**Looking among films with (11-20) faces that contain sulfur for one with the wanted ionisation energy**

The task is to pick out, from 14 films with (11-20) faces that contain sulfur, a crystal whose ionisation energy is 5.75 eV within 0.06 eV. Each candidate is calculated in turn with PBEsol, using VASP.

From earlier calculations, the mean nearest-neighbour distance of each candidate is already known. Here they are:

```
candidate           crystal structure   film  mean nearest-neighbour distance (Å)
MgZnHgS3(11-20)                  P3m1  6.0 Å                                 2.35
ZnS(11-20)                   wurtzite  7.6 Å                                 2.26
MgCd3Se3S(11-20)                  R3m  6.4 Å                                 2.53
ZnHgS2(11-20)                     R3m  7.9 Å                                 2.33
GaCuS2(11-20)                    P3m1  5.6 Å                                 2.22
MgCdSeS(11-20)                   P3m1  6.2 Å                                 2.46
SrCa4S5(11-20)                   R-3m  4.0 Å                                 2.65
ZnAlPS(11-20)                     R3m  9.6 Å                                 2.29
GeS(11-20)                        R3m  9.4 Å                                 2.38
Mg2Zn3Se2S3(11-20)                R3m  7.9 Å                                 2.34
BaAg2S2(11-20)                  P-3m1  6.5 Å                                 2.61
Sn2SeS(11-20)                    R-3m  4.1 Å                                 2.65
InAgS2(11-20)                    P3m1  8.2 Å                                 2.43
Ga4CdAs4S(11-20)                  R3m  4.0 Å                                 2.37
```

Earlier results for films with (11-20) faces that contain sulfur show that those with a larger mean nearest-neighbour distance mostly have a lower ionisation energy, so I used that to guide the choice.

The first candidate was MgCdSeS(11-20), with an ionisation energy of 6.01 eV. Since the result is above the target, I moved to a larger mean nearest-neighbour distance and took MgCd3Se3S(11-20) (2.53 Å), which gave 5.79 eV. That matches the target of 5.75 eV within the tolerance, so this is the crystal I was looking for. It took two runs to find it.